# Search among crystals that contain tellurium for a target density

Among 11 crystals that contain tellurium, a density of 4.73 g/cm³ (tolerance 0.20 g/cm³) is sought. Each candidate is calculated in turn with PBEsol using VASP 6.6.1.

The table below lists the mean atomic mass already known for each candidate.

```
candidate	structure	mean atomic mass (u)
Mg2TeS	P-4m2	52
Pb7TeSe6	C2/m	147
Li2Nb2Te3O3	R3	63
MnHgTe2	Pmmm	128
Mg4Hg2Te3Se3	P3m1	93
HgGeTeSe	P4/mmm	120
AlCuTeS	P-4	63
Mg6CdTe4Se3	R3m	72
Cu2HgSiTeSeS2	Cm	78
ZnAgAuGeTe4	I-4	119
CdHg3Te3Se	P4/mmm	147
```

For crystals that contain tellurium, previous results link a higher mean atomic mass to a higher density in most cases, which informs the next choice.

Starting with CdHg3Te3Se gives a density of 9.34 g/cm³.

Too high. The next choice is AlCuTeS, whose mean atomic mass is lower at 63 u. It yields 4.68 g/cm³.

The target value 4.73 g/cm³ is met by this crystal, and the search stops.